The question here is at which biaxial strain in its plane the mean nearest-neighbour distance of Zr2Se3S (single layer) reaches 2.5979 Å, within 0.0020 Å. We answer it with PBEsol calculations in VASP 6.6.1. Only the settings -3, -1.5, 0, +1.5 and +3 % can be computed, and the search is restricted to these values.

The search begins at 0 %, with a result of 2.6077 Å. The result so far is too high, and stretching a crystal usually moves its atoms apart. On that basis the search continues with −1.5 %, which returns 2.5968 Å. The result lies within the tolerance, which completes the search after two runs. If we interpolate between the runs, the setting for exactly 2.5979 Å comes out at about −1.35 %.